# Finding a crystal with a given maximum zone-centre phonon frequency without LO shift among crystals of space group C2/m

Among 17 crystals of space group C2/m, I look for one whose maximum zone-centre phonon frequency without LO shift is 653.51 cm⁻¹ within 20.00 cm⁻¹. Each candidate gets its own PET-MAD-S 1.6 calculation in UPET 0.3.1.

Earlier calculations provide the bulk modulus for all candidates, as follows.

\begin{tabular}{lr}
\hline
candidate & bulk modulus (GPa) \\
\hline
TiWSi4 & 157 \\
Hf3Ti2N5 & 229 \\
AlGaS3 & 79 \\
Hf3Ta2NbC6 & 242 \\
Lu3InN4 & 166 \\
VWGe4 & 156 \\
Li3Zn2Bi2 & 33 \\
Ta3V2C5 & 243 \\
NbW2Mo3 & 188 \\
Cs2BiSbTe4 & 25 \\
Tl2BiSbTe4 & 28 \\
Nb3Mo5 & 155 \\
Hf4CdPt & 120 \\
Si2GeSnO8 & 259 \\
Cu3AuSn4 & 84 \\
NbW4 & 209 \\
K2SiPbTe4 & 28 \\
\hline
\end{tabular}

Earlier results for crystals of space group C2/m show that those with a higher bulk modulus mostly have a higher maximum zone-centre phonon frequency without LO shift. I use this to choose the next candidate. I start with Nb3Mo5, which gives 213.68 cm⁻¹. That is too low, so I take a crystal with a higher bulk modulus next: Si2GeSnO8, whose bulk modulus is 259 GPa. It gives 869.24 cm⁻¹. Linear estimate from the last two runs: a bulk modulus of about 225 GPa. Of those left, Hf3Ti2N5 (229 GPa) is nearest and gives 568.75 cm⁻¹. A linear estimate from the last two results gives a bulk modulus of roughly 237 GPa. The closest remaining candidate is Hf3Ta2NbC6 (242 GPa), which yields 668.35 cm⁻¹. This is the crystal I was looking for, so the search ends here.